**Reaching a target mean nearest-neighbour distance in AlIn7Sb5P3 (P3m1) by varying the biaxial strain in the (0001) plane**

We want the biaxial strain in the (0001) plane at which AlIn7Sb5P3 (P3m1) has a mean nearest-neighbour distance of 2.6573 Å. A deviation of up to 0.0010 Å is acceptable. The calculations use PET-OMAD-S in UPET. Runs are available only at 0, +0.8, +1.6 and +2.4 %.

At 0 %, the first run yields 2.6441 Å. So far the value is too low. We know that stretching a crystal usually moves its atoms apart. The search therefore moves to +0.8 %. The result is 2.6507 Å. By a linear estimate, the target lies at about +1.60 %. The nearest setting available is +1.6 %, which yields 2.6576 Å. This falls within the tolerance. No further runs are needed.